At which pressure does the density of KLaS2 (R-3m) come to 3.65 g/cm³, within 0.02 g/cm³? We answer this with PET-OMat-S calculations in UPET 0.3.1. The workflow supports runs at 0, 1.5, 3 and 4.5 GPa and at no other settings.

The first run, at 0 GPa, gives 3.41 g/cm³. The value so far is too low. Since pressure raises the density, the next setting to try is 3 GPa, which gave 3.66 g/cm³. That falls within the tolerance, which finishes the search after two runs. An interpolation between the runs suggests that exactly 3.65 g/cm³ corresponds to about 2.88 GPa.